Find the share of Ti replaced by Al that brings the density of states near the Fermi level of Ti (hcp) to 0.950 states/eV per atom within 0.040 states/eV per atom. Calculations use PBE in VASP 6.6.1. Calculations can only be run at the following settings: 0, 16.7, 50, 83.3 and 100 %.

A first calculation at 0 % yields 1.254 states/eV per atom.

The first run, at the outermost setting, gave a value that is too high. With that, the search can only move in one direction. Next comes 50 %, with a result of 0.933 states/eV per atom.

This is within the tolerance of the target, so the search ends here.

By interpolation, the setting for exactly 0.950 states/eV per atom is about 47.4 %.